### Search among crystals that contain mercury for a specified volume per atom

The question addressed here is which of 14 crystals that contain mercury reaches a volume per atom of 17.4 Å³, with a tolerance of 0.4 Å³. It is answered by calculating the volume per atom with PBE+U in VASP 6.6.1, candidate by candidate. For all candidates, the mean atomic mass is available in advance, as shown below.

| candidate | mean atomic mass (u) |
|---|---|
| LiFeHgF6 (P-31c) | 41.93 |
| VHgF6 (P4_2/mcm) | 45.69 |
| NaCrHgF6 (P4_2nm) | 43.28 |
| NaNiHg2F7 (Imma) | 55.99 |
| Mn3HgOF6 (P6_3mc) | 45.04 |
| Cr7HgO12 (R-3) | 37.83 |
| VAg5HgO6 (P-31c) | 68.22 |
| K2NiHgF6 (Fm-3m) | 45.15 |
| Mn5HgO8 (F-43m) | 43.09 |
| Mn6CoHgO12 (R-3) | 39.06 |
| FeHgF4 (I4/mcm) | 55.40 |
| VTl4HgO5 (Cmcm) | 104.46 |
| Eu2Zn3Hg6 (R-3c) | 154.87 |
| FeHgF5 (C2/c) | 50.20 |

The search is guided by earlier results for crystals that contain mercury: in these, a higher mean atomic mass is mostly accompanied by a larger volume per atom.

1. Calculated first, LiFeHgF6 gives a volume per atom of 13.2 Å³.
2. With the value too low, VAg5HgO6 is chosen next for its higher mean atomic mass of 68.22 u. The calculation returns 14.3 Å³.
3. The straight line defined by the last two results meets the target at a mean atomic mass of approximately 142.31 u. The next calculation is therefore for Eu2Zn3Hg6, whose mean atomic mass of 154.87 u is the closest available, and it gives 24.3 Å³.
4. A straight line through the last two results puts the target at a mean atomic mass of about 95.08 u. Among the remaining candidates, VTl4HgO5 comes nearest, with 104.46 u, and it gives 19.5 Å³.

The search ends here without a match. Judging by the results obtained so far and by the rule that guided the search, the crystal sought should have a mean atomic mass between 68.22 u and 104.46 u, yet none of the candidates not yet computed falls within that interval. The closest value found was that of VTl4HgO5, at 19.5 Å³.